Lu (bcc): adjusting volume per atom to obtain a required pressure

The pressure of Lu (bcc) is to be brought to -2.6 GPa, within 0.3 GPa, by adjusting the volume per atom. All runs use RPBE in VASP. Results can be obtained at 29.896, 31.142, 33.633 and 34.879 Å³. Intermediate or additional settings are not available.

A first calculation is made at 34.879 Å³, with the result -3.8 GPa.

At this stage the result is too low. It is known that a smaller volume means a higher pressure. The search therefore moves to 31.142 Å³, where the value is 0.1 GPa.

The straight line through the previous two results meets the target at about 33.7 Å³. Taking the nearest available setting, 33.633 Å³, the value obtained is -2.7 GPa.

This meets the target within the tolerance. The search concludes after three runs.